Below, the share of K replaced by Na is varied for KAu2 (P6_3/mmc) until its density lies within 0.04 g/cm³ of 10.35 g/cm³. The calculations were done in VASP 6.6.1 with PBE. Keep in mind that runs exist for 0, 25, 50, 75 and 100 % only.

At 0 %, the first run gives 10.14 g/cm³.

With the first run at the edge of the range and its value too low, there is just one direction left. We continue with 25 % and obtain 10.33 g/cm³. That is close enough to the target of 10.35 g/cm³, and the search ends after two runs.